Adjusting biaxial strain in the (100) plane to obtain a given mean nearest-neighbour distance for AlInCu2O4 (Imm2)

Aim: the biaxial strain in the (100) plane that brings the mean nearest-neighbour distance of AlInCu2O4 (Imm2) to 1.842 Å, within 0.002 Å. Method: PBEsol in VASP. My calculations are restricted to the settings -3, -2, -1 and 0 %, so I cannot evaluate any value in between.

Run 1 is at 0 %. It gives 1.884 Å. So far the value is too high. It is known that stretching a crystal usually moves its atoms apart. I therefore choose −1 % as the next setting and obtain 1.870 Å. A straight line through the last two runs reaches the target at about −3.0 %. The nearest available setting is −3 %, which gives 1.843 Å. With this the target is met, and I close the search after three runs.